At which pressure does the change in volume per atom of GaAl3N4 (P-4m2) reach -4.7 %, within 0.3 %? Calculations with MACE-MPA-0+D3(BJ) in MACE answer this. Calculations can be done at 5, 10, 15 and 20 GPa and at no other setting.

At 15 GPa, the first run gives -6.5 %.

The result falls short of the target, and a single run gives no direction. A second run at 5 GPa yields -2.4 %.

A straight line through the two latest results crosses the target near 10.6 GPa. The closest available setting is 10 GPa, and it yields -4.5 %.

The result lies close enough to -4.7 %, so the search stops after three runs.